The aim is to find the strain along [010] under uniaxial stress at which the density of CdPb5Te6 (C2/m) comes to 7.628 g/cm³, within 0.007 g/cm³. Calculations with PBE in CP2K are used for this. The available settings are limited to 0, +1.5, +3 and +4.5 %, and no runs can be made at other values.

A first run is made at 0 %. It gives 7.711 g/cm³.

As stretching a crystal usually lowers its density, and the present result is too high, the setting +3 % lies on the appropriate side. Its run gives 7.624 g/cm³.

The result lies within the tolerance of the target value, so the search is complete after two runs.